Determination of the strain along [010] under uniaxial stress at which Sr2ZnWO6 (P2_1/c) attains a specified uniaxial stress

At what strain along [010] under uniaxial stress does the uniaxial stress of Sr2ZnWO6 (P2_1/c) reach 1.219 GPa, within 0.200 GPa? Calculations with PBEsol in VASP 6.6.1 are used to answer this. Results can be obtained at -1.5, -0.75, +0.75 and +1.5 % and at no other setting.

The first calculation, at +1.5 %, yields 2.155 GPa. The value so far is too high. Since more stretching needs more tensile stress, the next setting is −0.75 %, which gives −1.183 GPa. From the last two runs, a linear estimate puts the target at about +0.87 %. At +0.75 %, the nearest setting to this, the result is 1.110 GPa. The result meets the target within the tolerance, and the search stops here, after three runs.